Screening crystals that contain niobium for band gap

This section identifies which of 14 crystals that contain niobium has a band gap of 1.482 eV, within 0.100 eV. The band gap is calculated for one candidate at a time with optB88-vdW in SIESTA. The table below lists the candidates together with their known mean atomic mass.

| candidate | structure | mean atomic mass (u) |
|---|---|---|
| KNbO3 | P4mm | 36.00 |
| NaLiTaNbO6 | C2 | 39.98 |
| NbAlRu2 | Heusler | 80.51 |
| TaNbO5 | Pm | 50.55 |
| NbRuSb | half-Heusler | 105.25 |
| TaNbMo2 | P2/m | 116.44 |
| Sr2NbAlO6 | Fm-3m | 39.11 |
| Nb2Mo3 | R-3m | 94.73 |
| NbS2Cl2 | C2/m | 45.59 |
| Sr2NbAlO6 | P4/mmm | 39.11 |
| Li2NbBiO6 | R3 | 41.18 |
| Hf2TiNbSe8 | Cmm2 | 94.13 |
| NbN | WC type | 53.46 |
| NbMoN2 | R-3m | 54.22 |

The choice of candidates rests on a trend seen in earlier results for crystals that contain niobium, where a higher mean atomic mass mostly comes with a smaller band gap.

The search begins with Li2NbBiO6, whose band gap comes out as 1.061 eV.

Since the result is too low, KNbO3 is chosen next for its lower mean atomic mass (36.00 u). Its calculation yields 1.434 eV.

The result matches the target of 1.482 eV within the tolerance, so this is the crystal that was looked for.